**Picking one of the crystals that contain germanium by its estimated Vickers hardness**

Among 13 crystals that contain germanium, we are looking for one whose estimated Vickers hardness is 5.9 GPa, to within 0.2 GPa. Each candidate is calculated in turn with GFN1-xTB in tblite.

Earlier calculations provide the bulk modulus of every candidate, as listed here.

| candidate | structure | bulk modulus (GPa) |
|---|---|---|
| Si5Ge2Sn2C | Cm | 88 |
| Si4Ge5Sn | Cm | 75 |
| Si3Ge7 | Cm | 74 |
| Ge5Sn7 | P3m1 | 57 |
| Si7GeSn2 | Imm2 | 78 |
| Si5Ge3 | P-43m | 79 |
| SiGe3Sn2 | Cmc2_1 | 71 |
| Si2Ge3Sn | I-4m2 | 73 |
| SiGe3Sn2 | Cm | 67 |
| Ge3C | P-4m2 | 96 |
| Si5Ge8Sn3 | Cm | 73 |
| GeSn | P-3m1 | 55 |
| Si3Ge3SnC | P3m1 | 85 |

We can use what earlier results tell us about crystals that contain germanium. In these, the ones with a higher bulk modulus mostly also have a higher estimated Vickers hardness, and this steers the search. Our first calculation is for Si3Ge3SnC, with a result of 5.0 GPa. Too low. The next candidate should have a higher bulk modulus, so we pick Si5Ge2Sn2C, with 88 GPa, and get 5.4 GPa. Drawing a straight line through the last two results, we expect the target near a bulk modulus of 92 GPa. The closest remaining candidate is Ge3C, at 96 GPa, which gives 7.0 GPa. So the search ends without a match. Going by the results so far and the rule that guided the search, the crystal we want should have a bulk modulus between 88 GPa and 96 GPa, but none of the untried candidates falls in that range. The closest result was that of Si5Ge2Sn2C, at 5.4 GPa.